Target mean nearest-neighbour distance of PbTe (rock salt): scan over share of Te replaced by S

The question was at which share of Te replaced by S the mean nearest-neighbour distance of PbTe (rock salt) would come to 3.221 Å, with a tolerance of 0.010 Å. Calculations with PET-OMAD-S in UPET were used to answer it. Runs were limited to 0, 25, 50, 75 and 100 %, and the answer was sought among these settings only.

A first run was made at 75 %. It gave 3.038 Å. The value was below the target. Since a single run gave no direction, we tried 100 % next, which gave 2.952 Å.

From the last two runs, a linear estimate placed the target near 22 %. We used the closest available setting, 25 %, and obtained 3.167 Å. A straight line through the last two runs reached the target at about 6 %. The nearest available setting was 0 %, which gave 3.220 Å. This was close enough to the target, and we stopped the search at that point.